Task: determine the share of Sb replaced by As for which the lattice parameter c of GaAlSb2 (R3m) equals 19.67 Å to within 0.08 Å, using PBEsol calculations in VASP 6.6.1. The runs are restricted to 0, 12.5, 50, 75 and 100 %, and no other settings are available.

Run 1 at 12.5 %: 21.07 Å. Too high, but the direction cannot be judged from one point. A second run at 75 % gives 20.06 Å. A straight line through the last two runs reaches the target at about 99 %. The nearest available setting is 100 %, which gives 19.65 Å. That lies within the tolerance, and the search is complete after three runs.